**Screening of crystals of three elements for a given band gap**

Target: band gap of 4.7 eV (tolerance 0.1 eV). Candidates: 11 crystals of three elements. Method: PBE, GPAW 26.7.0, one candidate per run. All structures had been relaxed beforehand using r2SCAN. Mean atomic mass of the candidates, known in advance:

```
candidate  structure  mean atomic mass (u)
Pd2GeSn       Pmn2_1                101.05
AlWN2           P3m1                 59.71
HfSi4C5          I-4                 35.09
ZrTa2C3        P-3m1                 81.53
Nb2Pb4O9       P-3m1                 77.24
SiGeO4          P2_1                 27.45
SrSnO3          Imma                 50.87
ScCuF4          R-3m                 30.75
Sr2OF2          Cmmm                 45.85
In2PO5           P-1                 42.58
HfWO5           Pmm2                 63.19
```

Trend used for selection, valid for crystals of three elements: a higher mean atomic mass usually goes with a smaller band gap, according to earlier results. The first candidate is Nb2Pb4O9. Its band gap is 2.3 eV. The value is too low. In2PO5, whose mean atomic mass is lower at 42.58 u, is calculated next and gives 2.3 eV. The result falls short of the target. The next choice, SiGeO4, has a lower mean atomic mass of 27.45 u and gives 4.7 eV. This is the crystal being searched for, and the search ends.